Which of the 11 crystals of three elements reaches an effective electron mass of 0.31 mₑ, within 0.03 mₑ? To answer this, PW91 calculations in FLEUR are run for one candidate at a time. Relaxation of the crystal structures had been done beforehand with PBE. For each candidate, the band gap is already known from earlier calculations:

```
candidate	band gap (eV)
LaAlO3 (cubic perovskite)	3.520
K2SiF6 (Fm-3m)	7.285
Pb2SeS (Pmm2)	0.465
CsPbI3 (cubic perovskite)	1.491
YNbO4 (Cmmm)	2.296
Sc3C2I (P-3m1)	0.313
CsAgF2 (R-3m)	1.983
YGa2N3 (P-3m1)	1.127
CaPbTe2 (P4/mmm)	1.089
TiSiC2 (R3m)	1.286
YIn2N3 (P-3m1)	0.756
```

For crystals of three elements, earlier results point to a link: a larger band gap usually comes with a larger effective electron mass. The search uses this as a guide. The search opens with YIn2N3, which gives 0.12 mₑ. With the result too low, YNbO4 is chosen for its larger band gap of 2.296 eV. It yields 0.89 mₑ. Linear estimation from the last two results suggests a band gap of about 1.136 eV. With 1.127 eV, YGa2N3 is the nearest candidate left. It yields 0.29 mₑ. Thus the crystal being looked for is found after three runs.